### Search among crystals of two elements for a crystal with the wanted density

We are looking for a crystal with a density of 7.5 g/cm³, give or take 0.5 g/cm³, among 10 crystals of two elements. Each candidate is calculated in turn with RPBE+D3(BJ), using VASP.

The mean atomic mass is available for all the candidates, as follows.

| candidate | structure | mean atomic mass (u) |
|---|---|---|
| TaN | WC type | 97.5 |
| HfO2 | fluorite | 70.2 |
| BN | P6_3/mmc | 12.4 |
| Hf2N | P-6m2 | 123.7 |
| FeO | rock salt | 35.9 |
| GaF | zinc blende | 44.4 |
| MoSi2 | I4/mmm | 50.7 |
| GaN | wurtzite | 41.9 |
| CdO | rock salt | 64.2 |
| TiO2 | P4_2/mnm | 26.6 |

For crystals of two elements, earlier data show a higher density mostly accompanying a higher mean atomic mass. That trend informs which candidate comes next.

1. The calculation for FeO, the first candidate, gives 6.3 g/cm³.
2. That is too low, so a crystal with a higher mean atomic mass is next: GaF, whose mean atomic mass is 44.4 u. It gives 3.0 g/cm³.
3. GaF does not follow the rule of thumb: its result is further from the target. Mean atomic mass alone is not enough to guide the choice, and we go on. Since that is too low, HfO2 is run next for its higher mean atomic mass (70.2 u). It gives 11.5 g/cm³.
4. On a straight line through the last two results, the target would lie at a mean atomic mass of roughly 58.1 u. Among the remaining candidates CdO comes closest, with 64.2 u. It gives 8.8 g/cm³.
5. Above target, hence a candidate with a lower mean atomic mass: MoSi2, with 50.7 u, giving 7.2 g/cm³.

That matches the target of 7.5 g/cm³. Search closed after five runs.